Which of the films that contain indium has the wanted surface energy

Using PBEsol in VASP, we calculate the surface energy of 12 films that contain indium one at a time until one reaches 0.417 J/m², within 0.040 J/m². From earlier calculations, the mean nearest-neighbour distance of each candidate is already known, and the values are listed below.

```
candidate            crystal structure    film  mean nearest-neighbour distance (Å)
Al2InAsP2(100)                    Imm2   6.0 Å                               2.3935
YSc3InN5(010)                     Imm2   6.9 Å                               2.2266
Sc2InN3(001)                      Immm  19.2 Å                               2.1852
Sc2AlIn2N5(010)                   Imm2   9.1 Å                               2.1725
In3Sb2As(11-20)                  P-3m1   4.1 Å                               2.7109
AlIn2As3(010)                     Imm2  12.6 Å                               2.5205
InSn(010)                         C2/m   8.2 Å                               3.1720
GaInSb2(010)                        Cm   5.7 Å                               2.9080
AlIn2Cu3O6(100)                   C2/m   5.1 Å                               1.8971
GaIn2As2P(11-20)                  P3m1   4.2 Å                               2.4537
In4AuPdSb4(010)                   C222  11.8 Å                               2.8015
Ga2In3Sb2As3(11-20)                R3m   8.6 Å                               2.5762
```

Since earlier results for films that contain indium show that a larger mean nearest-neighbour distance mostly comes with a lower surface energy, we choose the next candidate with this in mind.

For the first candidate, Ga2In3Sb2As3(11-20), the calculation gives 0.459 J/m².

Since the result is above the target, we turn to a crystal with a larger mean nearest-neighbour distance, namely In3Sb2As(11-20) (2.7109 Å). It gives 0.393 J/m².

This crystal satisfies the target of 0.417 J/m², which ends the search.